# Search over biaxial strain in the (110) plane for a set in-plane stress of HfTiPb2O6 (P4mm)

The question is which biaxial strain in the (110) plane brings the in-plane stress of HfTiPb2O6 (P4mm) to -3.398 GPa, within 0.300 GPa. Calculations with MACE-MPA-0 in MACE 0.3.16 answer it. Runs are possible only at -1.6, -0.8, +0.8 and +1.6 %.

The first run, at +1.6 %, gives 2.516 GPa. So far the result is too high. Since more stretching needs more tensile stress, the next setting is +0.8 %. It gave 1.355 GPa. Fitting a straight line to the last two points puts the target at about -2.48 %. The run at -1.6 %, the nearest option, gives -3.373 GPa. This run, at -1.6 %, hits the target with -3.373 GPa.